The aim here is to find the strain along [010] under uniaxial stress at which the density of La2LuAlO6 (C2/m) reaches 7.61 g/cm³, within 0.01 g/cm³. This is done with calculations using r2SCAN in VASP 6.6.1. It should be kept in mind that runs are possible only at -3.6, -2.4, -1.2 and 0 %.

At −1.2 %, the first calculation gives 7.53 g/cm³. At this stage the value is too low. Since stretching a crystal usually lowers its density, the search moved to −2.4 %, and the calculation there gave 7.57 g/cm³.

A straight line through the last two runs reaches the target at about −3.6 %. The nearest setting available is −3.6 %, which gives 7.61 g/cm³. This meets the target of 7.61 g/cm³ within the tolerance, and the search ends.